Uniaxial stress of TiNbSi4 (Amm2) as a function of strain along [001] under uniaxial stress

Question: at which strain along [001] under uniaxial stress does the uniaxial stress of TiNbSi4 (Amm2) reach −2.922 GPa, within 0.500 GPa? We answer this with PET-OMat-S calculations in UPET 0.3.1. Runs can be done at -3, -1.5, +1.5 and +3 % and nowhere else. Any answer has to come from one of these settings.

Starting point: −3 %. This gives −5.566 GPa. So far the result is too low. From physics, more stretching needs more tensile stress. The next setting is chosen on the side this points to. −1.5 % gives −2.646 GPa.

That is within the tolerance of the target. The search ends here. Interpolated between the runs, the setting for exactly −2.922 GPa is about −1.64 %.